**Finding the pressure that gives HfTi3Nb2N6 (P3m1) the wanted lattice parameter a**

Using PBEsol in the unnamed code, I search for the pressure at which the lattice parameter a of HfTi3Nb2N6 (P3m1) equals 3.0367 Å, within 0.0010 Å. I can only run the calculation at the following settings: 0, 2, 4 and 6 GPa.

I begin at 0 GPa, which gives 3.0440 Å. My result is too high at this point. Since pressure usually shortens the lattice parameters, the next setting should be 4 GPa. It gives 3.0306 Å. Fitting a straight line through the two latest runs, I estimate 2.2 GPa. At 2 GPa, the closest setting available, the value is 3.0371 Å. With this I have reached 3.0367 Å within the tolerance, after three runs in all.